We seek, among 14 crystals that contain gallium, a crystal whose minimum direct gap is 1.21 eV to within 0.20 eV. Each candidate is calculated in turn using r2SCAN in VASP. The table lists the mean nearest-neighbour distance of every candidate, taken from earlier calculations.

<table>
<tr><th>candidate</th><th>structure</th><th>mean nearest-neighbour distance (Å)</th></tr>
<tr><td>AlGaO3</td><td>R3c</td><td>1.880</td></tr>
<tr><td>Ba3Ga2O6</td><td>I4/mmm</td><td>2.162</td></tr>
<tr><td>LuGaO3</td><td>Pnma</td><td>2.022</td></tr>
<tr><td>GaIn3Cd2O8</td><td>R-3m</td><td>2.102</td></tr>
<tr><td>Al6GaAs6N</td><td>Cm</td><td>2.294</td></tr>
<tr><td>Sc3Al2GaN6</td><td>Pmm2</td><td>2.101</td></tr>
<tr><td>Ga2S3</td><td>Imm2</td><td>2.249</td></tr>
<tr><td>GaAs</td><td>R-3m</td><td>2.455</td></tr>
<tr><td>YAl2GaN4</td><td>P3m1</td><td>1.945</td></tr>
<tr><td>Ga8GeSnO16</td><td>P-1</td><td>1.872</td></tr>
<tr><td>GaInCu2O4</td><td>Imm2</td><td>1.901</td></tr>
<tr><td>Ga5SbAs3P</td><td>Cm</td><td>2.438</td></tr>
<tr><td>AlGaInAs3</td><td>Imm2</td><td>2.493</td></tr>
<tr><td>GaIn2AsP2</td><td>Cm</td><td>2.488</td></tr>
</table>

For crystals that contain gallium, earlier results indicate that the minimum direct gap is mostly smaller where the mean nearest-neighbour distance is larger. The choice of candidates follows this trend. Start with Ga8GeSnO16. The result is 2.85 eV. The value exceeds the target, so the choice moves to a larger mean nearest-neighbour distance. GaIn3Cd2O8 (2.102 Å) gives 1.58 eV. Linear estimate from the last two points: a mean nearest-neighbour distance of about 2.169 Å. The closest remaining candidate is Ba3Ga2O6, at 2.162 Å, which gives 1.93 eV. Ba3Ga2O6 does not follow the expected trend, and its result lies further from the target. Factors other than the mean nearest-neighbour distance play a part. We continue. Since the value is above the target, a crystal with a larger mean nearest-neighbour distance comes next. Al6GaAs6N, whose mean nearest-neighbour distance is 2.294 Å, yields 1.10 eV. This is the required crystal. The search took four runs.